# Tuning the density of CoNiPd2 (R3m) by share of Co replaced by Pt

The aim is to find the share of Co replaced by Pt at which the density of CoNiPd2 (R3m) reaches 13.3 g/cm³, within 0.2 g/cm³. This is determined with PBEsol calculations in the unnamed plane-wave code. Runs are available at 0, 25, 50, 75 and 100 % and at no intermediate or further settings.

At 100 %, the first calculation gives 14.1 g/cm³. The first run used a setting at one end of the available range, and the result was too high. Only settings on one side are therefore left, and 75 % was run next. It gave 13.3 g/cm³. This is within the tolerance, so the search ends after two runs.